### A target minimum direct gap among crystals that contain indium

Calculations with PBEsol, run in Quantum ESPRESSO 7.5, are used here to find which of 10 crystals that contain indium has a minimum direct gap of 3.0 eV, within a tolerance of 0.1 eV, testing one candidate at a time.

For each of the candidates, the formation energy is known from previous calculations:

| candidate | formation energy (eV/atom) |
|---|---|
| Al2GaInSe6 (R3) | −0.61 |
| AlIn2As3 (I-4m2) | −0.26 |
| Sc4Al2GaInN8 (Cmmm) | −1.30 |
| TaInO4 (P-4m2) | −2.33 |
| ScInBi2O6 (R-3) | −1.88 |
| ScInN2 (P2/m) | −0.94 |
| Al2InAs2P (I-4m2) | −0.38 |
| Sc3Zn2InO8 (R-3m) | −2.63 |
| YSc2InN4 (Pmmm) | −1.42 |
| In2BrCl (R-3m) | −0.72 |

In earlier results for crystals that contain indium, the formation energy and the minimum direct gap have mostly moved in opposite directions, so that a higher formation energy meant a smaller minimum direct gap. The search follows this trend.

We start with Al2InAs2P. Its minimum direct gap is 1.2 eV. Since the value falls short, the search moves to ScInBi2O6, whose formation energy of −1.88 eV/atom is lower. It gives 2.8 eV. Following a straight line through the latest pair of results gives a formation energy of about −2.07 eV/atom. At −2.33 eV/atom, TaInO4 is the closest candidate left, and it gives 3.1 eV. This result is within the tolerance, and so this crystal is the answer to the search.